We searched for the pressure that brings the band gap of ZnH6C2 (P2_1/c) to 5.1 eV within 0.1 eV, calculating each setting with TASK in VASP. All structures were relaxed with HSE06+D3 before these calculations. Calculations are available only at 0, 2, 4 and 8 GPa, so the answer is limited to these settings.

We started at 0 GPa, which gives 6.2 eV. With the first run at an extreme setting giving too high a value, there was only one way to go, and 2 GPa was run next, giving 5.7 eV. A straight line through the last two runs reaches the target at about 4.4 GPa. The nearest available setting is 4 GPa, which gives 5.5 eV. By a linear estimate from the last two results the target lies near 8.0 GPa, so the next run was at 8 GPa, the closest available, giving 5.1 eV. This is within the tolerance, which ends the search after four runs.